## Choice of biaxial strain in the (001) plane to reach a specified strain normal to the plane for ZnAl2O4 (spinel)

For ZnAl2O4 (spinel), the biaxial strain in the (001) plane is sought at which the strain normal to the plane equals −1.26 % within 0.30 %. The search uses r2SCAN as implemented in VASP. Runs may be carried out at -2.4, -1.2, +1.2 and +2.4 %, and at no other settings.

Starting at +2.4 % yields −2.58 %. The value so far is too low. Since a crystal that is stretched in a plane usually gets thinner across it, the next setting lies on the side this indicates, and +1.2 % gives −1.29 %. This falls within tolerance, so the search is complete after two runs.